Volume per atom of SrHfAl2O6 (P4/mmm) as a function of pressure

Calculations with PBEsol in VASP are used to find the pressure at which SrHfAl2O6 (P4/mmm) attains a volume per atom of 9.51 Å³, to within 0.03 Å³. Calculations are available only at the settings 0, 5, 10 and 15 GPa.

The first run, at 0 GPa, gives 9.92 Å³.

Physical reasoning fixes the next step. The present value is too high, and pressure lowers the volume per atom, so the search continues with 10 GPa, giving 9.49 Å³. The target of 9.51 Å³ is thereby met within the tolerance, and the search ends after two runs.